# Search of crystals that contain tin by effective hole mass

Goal: an effective hole mass of 0.78 mₑ, within 0.06 mₑ. Candidates: 14 crystals that contain tin. Method: r2SCAN in the unnamed code, one candidate per run.

We already have the minimum direct gap of each candidate from earlier calculations. They are listed below.

| candidate | structure | minimum direct gap (eV) |
|---|---|---|
| CaHf2SnO6 | Amm2 | 3.709 |
| ZrSn2Pb3O9 | Pmm2 | 2.731 |
| ThPtSn | half-Heusler | 0.877 |
| MgZn2Sn3O6 | P3m1 | 1.030 |
| ZnIn2SnO6 | R3 | 1.955 |
| LaAlSnPbO6 | F-43m | 3.947 |
| CaCdSn2P4 | I-4 | 1.124 |
| HfTiSiSnO8 | I-4m2 | 3.200 |
| ZrHf2SnO8 | R3m | 3.609 |
| CdSi2SnO7 | C2 | 3.822 |
| In2Sn3O6 | I4/mmm | 0.405 |
| MgScGaSnN4 | Pm | 1.672 |
| SrSc2SnO6 | R32 | 2.024 |
| Ca3SnSe4 | Pmmm | 1.637 |

Earlier results for crystals that contain tin help here. In these, the effective hole mass is mostly larger when the minimum direct gap is larger.

Start with LaAlSnPbO6. The result is 1.16 mₑ. Too high. Next is HfTiSiSnO8, whose minimum direct gap is smaller (3.200 eV). The result is 1.51 mₑ. The result for HfTiSiSnO8 moved away from the target. This goes against the rule of thumb. So the minimum direct gap is not all that counts. The search goes on. To bring the result down, I turned to MgScGaSnN4, which has a smaller minimum direct gap of 1.672 eV. Its result is 0.75 mₑ. The result meets 0.78 mₑ. This is the crystal we sought, found after three runs.